# The pressure required for a chosen minimum direct gap in CuBiSeO (P4/nmm)

At which pressure does the minimum direct gap of CuBiSeO (P4/nmm) come to 1.331 eV, to within 0.020 eV? We answer this question with mBJ calculations in VASP. All structures entered the calculations in the form obtained from an earlier relaxation with r2SCAN. Calculations are available only at the following settings: 0, 2.5, 5, 7.5 and 10 GPa.

At 0 GPa, the initial run gives 0.960 eV. The first run was placed at one end of the range of settings, and its result came out too low. Only settings on one side are left to try, so the search moves to 2.5 GPa, which gives 1.093 eV. A straight line through the last two runs reaches the target at about 7.0 GPa. The nearest available setting is 7.5 GPa, which gives 1.319 eV. The result is within the tolerance, so the target of 1.331 eV is met and no further runs are needed.